This section looks for the biaxial strain in the (001) plane at which the mean nearest-neighbour distance of ZrMoN2 (C2/m) comes to 2.1882 Å (to within 0.0006 Å). The calculations use PET-MAD-S 1.6 in UPET 0.3.1. Calculations can be run only at the following settings: -1.6, -0.8, 0, +0.8 and +1.6 %.

Starting at 0 %, we obtain 2.1923 Å. The value so far is too high. Since stretching a crystal usually moves its atoms apart, the next setting to try is −1.6 %, which gives 2.1869 Å.

Since the target falls between the values at −1.6 % and 0 %, we try −0.8 %, which lies in between, and obtain 2.1899 Å. The target of 2.1882 Å lies between the results for −1.6 % and −0.8 %, which are neighbouring settings, yet neither result falls within the tolerance. The closer of the two is −1.6 %, with 2.1869 Å. A straight line between the two results reaches the target at about −1.25 %.